We search 12 crystals that contain molybdenum for a formation energy of -0.531 eV/atom within 0.070 eV/atom, calculating each candidate separately with rev-vdW-DF2 in VASP.

The table below shows the volume per atom of each candidate, as found in earlier calculations.

| candidate | volume per atom (Å³) |
|---|---|
| VMoTe4 (Pmma) | 24.821 |
| ReMoTe2S2 (P-6m2) | 21.609 |
| Mo3N (P6_322) | 13.104 |
| MoO3 (Cmcm) | 12.722 |
| MoO3 (Pnma) | 12.771 |
| MnMoAs2Cl2 (Cm) | 19.403 |
| PtMoSnS6 (P3m1) | 19.796 |
| TiMo3Te5Se3 (P3m1) | 23.753 |
| WMo3Te7Se (Pm) | 25.072 |
| NbWMo2Se8 (P-6m2) | 20.856 |
| TaMoTe2S2 (P3m1) | 22.075 |
| TiMoSnSe6 (Cm) | 22.549 |

In earlier results, crystals that contain molybdenum whose volume per atom is larger mostly show a formation energy that is higher. The choice of candidates relies on this. VMoTe4 comes first and gives a formation energy of -0.258 eV/atom. That is too high, so the next candidate has a smaller volume per atom: TiMoSnSe6, at 22.549 Å³. It gives -0.607 eV/atom. The last two results, joined by a straight line, point to a volume per atom of about 23.044 Å³. Of the candidates left, TiMo3Te5Se3 lies closest with 23.753 Å³. It gives -0.486 eV/atom. This crystal meets the target, and the search ends.